Finding a chosen ionisation energy among films with (11-20) faces that contain sulfur

The aim is to find, among 10 films with (11-20) faces that contain sulfur, a crystal whose ionisation energy is 6.646 eV, to within 0.090 eV. Candidates are calculated one after the other using HSE06@PBE in GPAW. The crystal structures were relaxed with LDA before these calculations. For each candidate, the band gap is known from earlier calculations:

| candidate | crystal structure | film | band gap (eV) |
|---|---|---|---|
| Pb2SeS(11-20) | R3m | 6.3 Å | 0.86 |
| MgCdS2(11-20) | P3m1 | 8.1 Å | 3.60 |
| MgSnSeS(11-20) | R3m | 3.9 Å | 3.04 |
| Pb3TeSeS(11-20) | P3m1 | 4.3 Å | 1.98 |
| Zr2SN2(11-20) | P6_3/mmc | 7.1 Å | 2.69 |
| Zn2SeS(11-20) | P3m1 | 5.8 Å | 3.54 |
| Zn4SeS3(11-20) | P3m1 | 3.8 Å | 4.22 |
| Mg2SeS(11-20) | R3m | 18.2 Å | 3.90 |
| MgHgS2(11-20) | R3m | 4.1 Å | 3.65 |
| MgSnTeS(11-20) | R3m | 18.3 Å | 0.81 |

The choice here is guided by earlier results for films with (11-20) faces that contain sulfur, where a larger band gap has mostly come with a higher ionisation energy. The search starts with Mg2SeS(11-20), which gives 6.848 eV. To bring the value down, a crystal with a smaller band gap is needed. MgHgS2(11-20), with a band gap of 3.65 eV, gives 6.809 eV. The last two results, joined by a straight line, suggest a band gap of about 2.61 eV. Next is therefore Zr2SN2(11-20), at 2.69 eV, the nearest remaining candidate, giving 6.222 eV. A straight line through the last two results puts the target at a band gap of about 3.38 eV. Of the candidates left, Zn2SeS(11-20) comes nearest, at 3.54 eV, and gives 6.659 eV. This crystal is within the tolerance, and the search is complete.